Which of the crystals that contain carbon reaches a target bulk modulus

Among 9 crystals that contain carbon, we look for a bulk modulus of 148 GPa within 7 GPa, computing each candidate with PBEsol in the unnamed plane-wave code. The following table gives the shortest interatomic distance of the candidates, as obtained in earlier calculations.

| candidate | shortest distance (Å) |
|---|---|
| Nb2GaC (P6_3/mmc) | 2.17 |
| Hf2SnC (P6_3/mmc) | 2.26 |
| Ti2GeC (P6_3/mmc) | 2.10 |
| W2C (Pnnm) | 2.10 |
| W2C (P-3m1) | 2.10 |
| Nb2AlC (P6_3/mmc) | 2.17 |
| BC5 (I-4m2) | 1.52 |
| TaC (rock salt) | 2.22 |
| Nb2InC (P6_3/mmc) | 2.17 |

Among crystals that contain carbon, a larger shortest interatomic distance has mostly gone together with a lower bulk modulus in earlier results, and the search makes use of this.

We start with Nb2InC. The calculation gives 174 GPa. To lower the result, we pick TaC, whose shortest interatomic distance is larger at 2.22 Å. The calculation gives 344 GPa. The result for TaC moves away from the target, against the rule of thumb. The shortest interatomic distance is not all that counts. We continue the search. Since the result is too high, we go to a larger shortest interatomic distance: Hf2SnC, at 2.26 Å, gives 149 GPa. With its value inside the tolerance around the target of 148 GPa, this crystal completes the search after three runs.